Target band gap of GaIn3Se3S (single layer) and the corresponding biaxial strain in its plane

A band gap of 2.24 eV, within 0.03 eV, was sought for GaIn3Se3S (single layer) by varying the biaxial strain in its plane. All runs were performed with r2SCAN in the unnamed plane-wave code. The settings available for the runs are limited to -1.5, -0.75, 0, +0.75 and +1.5 %.

The calculation at 0 %, the first of the series, gave 2.00 eV. As the value was too low and the direction of change was not yet known, a second run was made at -0.75 %. It gave 2.13 eV.

According to a straight line through the two latest results, the target lies at about -1.38 %. At -1.5 %, the nearest possible setting, 2.26 eV was obtained. The value agrees with the target of 2.24 eV within the tolerance, and the search was therefore stopped after three runs.

The table below gives every run in the sequence in which it was carried out.

| strain (%) | band gap (eV) |
|---|---|
| 0 | 2.00 |
| -0.75 | 2.13 |
| -1.5 | 2.26 |